Among 11 films with (001) faces, we seek one whose surface energy is 1.59 J/m², to within 0.10 J/m². Each candidate is calculated in turn with PBEsol, using GPAW.

Earlier calculations provide the mean nearest-neighbour distance for every candidate. These values are collected below.

| candidate | crystal structure | film | mean nearest-neighbour distance (Å) |
|---|---|---|---|
| Co(001) | fcc | 12.2 Å | 2.431 |
| PbSe(001) | rock salt | 9.1 Å | 2.956 |
| YPt(001) | Pnma | 11.0 Å | 2.803 |
| CsCl(001) | rock salt | 13.8 Å | 3.411 |
| BaPtAs(001) | P2_13 | 6.7 Å | 2.655 |
| PtGe4(001) | P4/nbm | 9.7 Å | 2.577 |
| BaSe(001) | rock salt | 6.6 Å | 3.171 |
| Nb2W5(001) | C2/m | 15.7 Å | 2.683 |
| ZrTa2C3(001) | I4/mmm | 20.3 Å | 2.201 |
| SnO2(001) | Pa-3 | 10.2 Å | 2.033 |
| Ga3Fe(001) | P4_2/mnm | 13.0 Å | 2.378 |

The choice is guided by a tendency seen in earlier results for films with (001) faces: a larger mean nearest-neighbour distance mostly goes with a lower surface energy.

1. The first candidate is ZrTa2C3(001). Its surface energy comes out as 1.89 J/m².
2. The result exceeds the target. We therefore turn to Co(001), whose mean nearest-neighbour distance is larger at 2.431 Å, and obtain 2.96 J/m².
3. For Co(001), the value moved away from the target rather than toward it. The mean nearest-neighbour distance is therefore not the only factor, and the search goes on. As the result is too high, we proceed to PbSe(001), whose mean nearest-neighbour distance of 2.956 Å is larger. The calculation gives 0.29 J/m².
4. Assuming a straight-line relation between the last two results, we arrive at a mean nearest-neighbour distance of about 2.700 Å. Taking Nb2W5(001), at 2.683 Å the nearest remaining, we find 3.71 J/m².
5. Joining the last two results by a straight line, we expect the target at a mean nearest-neighbour distance of roughly 2.852 Å. Among the candidates left, YPt(001) (2.803 Å) is nearest, and its result is 1.54 J/m².

This crystal is therefore the one sought, and the search ends here.